Selecting one of the crystals of space group R-3 by refractive index

The aim is to find which of 11 crystals of space group R-3 has a refractive index of 1.396, to within 0.030. The refractive index is calculated for one candidate at a time with LDA in VASP. Structural relaxation was carried out separately, with r2SCAN, before the present calculations were run. Earlier calculations give the following values of band gap for the candidates.

| candidate | band gap (eV) |
|---|---|
| CaGeO3 | 3.95 |
| CaTiO3 | 3.60 |
| ZnGeO3 | 2.49 |
| CaSnO3 | 3.08 |
| MgHfO3 | 4.91 |
| RbAsF6 | 5.52 |
| CaPbO3 | 1.57 |
| RbPF6 | 7.26 |
| MgSnO3 | 2.79 |
| HfZnO3 | 3.88 |
| ZnSnO3 | 1.51 |

Previous results show a tendency, within crystals of space group R-3, for a larger band gap to go with a lower refractive index. This informs the order in which candidates are examined. MgSnO3 is taken first, and its refractive index is 1.953. With the value above the target, a candidate with a larger band gap is needed, and RbPF6 (7.26 eV) gives 1.397. With this the search is complete after two runs: this is the crystal required.